## How the strain along [110] under uniaxial stress controls the volume per atom of KTaO3 (cubic perovskite)

For KTaO3 (cubic perovskite), the volume per atom depends on the strain along [110] under uniaxial stress. The aim is a volume per atom of 13.12 Å³, within 0.01 Å³. We calculate it with PET-OMat-S in UPET. Calculations are available only at the following settings: 0, +0.5, +1 and +1.5 %.

A first calculation at +0.5 % yields 13.09 Å³. So far the result is too low. It is known that stretching a crystal usually gives it more volume. The search therefore moves to +1.5 %. The value there is 13.15 Å³. A straight line through the last two runs reaches the target at about +1.00 %. The nearest available setting is +1 %. It gives 13.12 Å³. The target of 13.12 Å³ is thus met. The search required three runs.